**Finding a crystal with a given maximum zone-centre phonon frequency without LO shift among crystals of space group Fmm2**

Which of 11 crystals of space group Fmm2 has a maximum zone-centre phonon frequency without LO shift of 405.0 cm⁻¹, within 10.0 cm⁻¹? The maximum zone-centre phonon frequency without LO shift is calculated for one candidate at a time with PBE in VASP 6.6.1. Each candidate's mean nearest-neighbour distance is known from earlier calculations. The values are:

```
candidate    mean nearest-neighbour distance (Å)
Zn2Pb2TeSe3                                2.648
Al3SbAs2P2                                 2.437
Zn2Hg2TeSe3                                2.579
Zn2Cd2TeSe3                                2.572
Al3GaSb2As2                                2.559
Si3Sn                                      2.433
Al3GaAs2P2                                 2.417
Si2SnC                                     2.004
Al3GaAs2N2                                 2.108
Mg2Zn2TeSe3                                2.549
CdRh2Pb3                                   2.879
```

The choice is guided by earlier results for crystals of space group Fmm2. In these, the crystals with a larger mean nearest-neighbour distance mostly have a lower maximum zone-centre phonon frequency without LO shift.

Starting with Zn2Hg2TeSe3, we obtain 189.5 cm⁻¹. This is too low, so the next candidate should have a smaller mean nearest-neighbour distance. We take Al3GaAs2P2, whose mean nearest-neighbour distance is 2.417 Å. It gives 406.3 cm⁻¹. No further crystals need to be checked, because this result is within the tolerance. This crystal is the one that was looked for.